### Looking through crystals of space group P3m1 that contain nitrogen for a crystal of the right formation energy

We want to find, among 9 crystals of space group P3m1 that contain nitrogen, one with a formation energy of -0.32 eV/atom (within 0.03 eV/atom). Each candidate is calculated in turn using r2SCAN in VASP 6.6.1.

The volume per atom values below come from earlier calculations, one for each candidate.

\begin{tabular}{lr}
\hline
candidate & volume per atom (Å³) \\
\hline
Zr2WMo3N6 & 10.7 \\
Al3PN2 & 13.2 \\
Ga5In3N8 & 13.0 \\
VInAsN & 18.3 \\
InCuNF & 15.3 \\
HfTiVN3 & 10.0 \\
In8P3N5 & 19.0 \\
Ga3P2N & 17.2 \\
Al2InBN4 & 10.5 \\
\hline
\end{tabular}

In crystals of space group P3m1 that contain nitrogen, the volume per atom and formation energy have tended to move together in earlier results: a larger volume per atom mostly means a higher formation energy. That guides the search.

For the first calculation I took Al3PN2. The result is -1.03 eV/atom. This is too low. Going to a larger volume per atom leads to VInAsN, at 18.3 Å³, which gives -0.30 eV/atom. This crystal matches the target within tolerance, which ends the search.